Calculations with PBE in VASP 6.6.1 are used to determine the biaxial strain in the (001) plane at which MgGa4CdO8 (F-43m) has an electronic permittivity of 4.133, within 0.004. Because the runs were restricted to -2, -1, 0, +1 and +2 %, intermediate settings are not considered here.

The search begins at -2 %, where the result is 4.097. Because the opening run at the extreme end of the range already produced a value below the target, the search could move in one direction only. At -1 % the result was 4.115.

A straight line through the last two runs reaches the target at about 0.0 %. The nearest available setting is 0 %, which gives 4.135. Since the target of 4.133 is met within the tolerance, the search stops here.

All calculations made in the course of the search appear in the following table, in chronological order.

| strain (%) | electronic relative permittivity |
|---|---|
| -2 | 4.097 |
| -1 | 4.115 |
| 0 | 4.135 |